### A search among crystals that contain titanium for a given degree of spin polarisation near the Fermi level

This page tracks a search through 11 crystals that contain titanium for a degree of spin polarisation near the Fermi level of 15.04 % within 3.00 %, with each candidate calculated separately in VASP at the SCAN level. Before these calculations, all structures were relaxed with PBE.

Each candidate's mean atomic mass is known in advance, as shown in the following table.

\begin{tabular}{lr}
\hline
candidate & mean atomic mass (u) \\
\hline
Ti2BiSbO6 (Cm) & 52.25 \\
TiAl2Co (R-3m) & 40.19 \\
TiNi4W (F-43m) & 77.75 \\
TiTaPb2O6 (P4/mmm) & 73.92 \\
TiTaAg2 (P4/mmm) & 111.14 \\
TiNbO4 (R-3m) & 34.13 \\
TiCu4W (F-43m) & 80.98 \\
TiNbO4 (P-4m2) & 34.13 \\
LaYTi2O6 (Pm) & 41.95 \\
TiCoGe2 (P4/mmm) & 63.02 \\
TiCo2Ag (P-6m2) & 68.40 \\
\hline
\end{tabular}

To pick candidates, we rely on what earlier results for crystals that contain titanium show: those with a higher mean atomic mass mostly have a lower degree of spin polarisation near the Fermi level. The first candidate is TiNbO4 (R-3m), and its degree of spin polarisation near the Fermi level comes out as 99.97 %. The target lies below this value. The next crystal should have a higher mean atomic mass, and TiNi4W, at 77.75 u, is chosen. Its result is 28.31 %. The linear estimate from the last two results is a mean atomic mass of about 85.83 u, so we take TiCu4W, whose mean atomic mass of 80.98 u is nearest among those left. It gives 15.01 %. This is the crystal we were looking for, so the search ends here, after three runs.